**Progress report: searching crystals of space group R3 for a given formation energy**

Among 16 crystals of space group R3, I am looking for one with a formation energy of -2.133 eV/atom, within 0.090 eV/atom. I calculate the formation energy one candidate at a time with PBE in VASP. Before choosing, I collected the mean nearest-neighbour distance of each candidate from earlier calculations, as shown in the following table.

| candidate | mean nearest-neighbour distance (Å) |
|---|---|
| Co3RuSi3Ge | 2.3470 |
| Ni3RuSn4 | 2.6619 |
| ZnCdGeSnO6 | 1.9849 |
| Ga3InO6 | 1.9779 |
| VCo3Si3Ge | 2.3230 |
| Al2CdGeO6 | 1.9203 |
| MgCdGe2O6 | 1.9531 |
| Sc2AlGaO6 | 1.9545 |
| NaLiNb2O6 | 1.9715 |
| Zn4Ni3Pt | 2.4646 |
| MnSnSe3 | 2.5887 |
| Sc3Ga3WO12 | 1.9488 |
| ScRu2BiO6 | 2.0962 |
| AlBi3O6 | 2.0752 |
| Li2ZrMoO6 | 1.9484 |
| Al2GaInSe6 | 2.5795 |

Earlier results for crystals of space group R3 show that those with a larger mean nearest-neighbour distance mostly have a higher formation energy, and I used this to guide my choice.

First I calculated MnSnSe3, and the formation energy is -0.378 eV/atom.

Since the result is too high, I moved to ScRu2BiO6, whose mean nearest-neighbour distance is smaller at 2.0962 Å. The result is -1.469 eV/atom.

Above target, so the next candidate is Al2CdGeO6, with a smaller mean nearest-neighbour distance of 1.9203 Å. It gives -2.124 eV/atom.

This crystal is the one that matches the target of -2.133 eV/atom, so the search is complete.